I want to find the pressure at which TiNiGe (Pnma) has a volume per atom of 13.205 Å³, within 0.030 Å³. For this I use LDA in VASP. I can only run the calculation at 0, 3, 6 and 9 GPa, so I will restrict the search to these settings.

Starting at 6 GPa, I find 12.830 Å³. Since the value is too low and pressure lowers the volume per atom, I shift to 3 GPa. The result there is 13.019 Å³. Drawing a straight line through the last two results, I expect the target near 0.0 GPa. I take the closest available setting, 0 GPa, and get 13.225 Å³. This is near enough to 13.205 Å³, and the search is finished.